Volume per atom of TaNb7N8 (Fmm2) as a function of strain along [001] under uniaxial stress

The question addressed here is at which strain along [001] under uniaxial stress the volume per atom of TaNb7N8 (Fmm2) comes to 10.873 Å³ within 0.010 Å³. Calculations with PET-MAD-S 1.6 in UPET 0.3.1 provide the answer. Calculations are available only at the settings -3, -2, -1 and 0 %.

The search begins at 0 %, where the result is 10.932 Å³.

It is known that stretching a crystal usually gives it more volume. As the result so far is too high, the search moves to -1 %, where the value is 10.867 Å³.

This value lies within the tolerance of the target, so the search stops here.